**Adjustment of share of Al replaced by Sc toward a set lattice parameter a for LaYAl2O6 (I-42m)**

The target was a lattice parameter a of 5.40 Å for LaYAl2O6 (I-42m), within 0.02 Å, reached by varying the share of Al replaced by Sc. The calculations used PBEsol in VASP 6.6.1. Runs were possible only at 0, 25, 50, 75 and 100 %.

At 75 %, the first run gave 5.51 Å.

Since the result was too high and the direction was not yet known, a run at 50 % was added. It returned 5.43 Å.

The direction was right, the step too small. The next run, at 0 %, gave 5.26 Å.

The target lay between the results at 0 % and 50 %, so the next run was at 25 %, between them. It gave 5.34 Å.

Results for the neighbouring settings 25 % and 50 % fell on either side of 5.40 Å, both outside the tolerance, so no setting was found. Interpolating linearly gave about 42 %. The closest run was 50 %, with 5.43 Å.